# Band gap of HfPbSO2 (P4/mmm) as a function of pressure

The target is a band gap of 1.793 eV for HfPbSO2 (P4/mmm), with a tolerance of 0.008 eV. The setting varied is pressure, and each point is calculated with r2SCAN in the unnamed code. The accessible settings are limited to 0, 3, 6 and 12 GPa.

Starting from 12 GPa gives 1.631 eV. Too low a value from the first run, made at the outermost setting, leaves one side to search. Running 6 GPa next yields 1.725 eV. A straight line through the last two results puts the target near 1.7 GPa. We run the nearest available setting, 3 GPa, and get 1.758 eV. A straight line through the two latest results crosses the target at roughly -0.2 GPa. With 0 GPa as the nearest available setting, the run gives 1.792 eV. This meets the target within the tolerance, which ends the search.

The runs, in the order in which they were made:

```
pressure (GPa)  band gap (eV)
12                      1.631
6                       1.725
3                       1.758
0                       1.792
```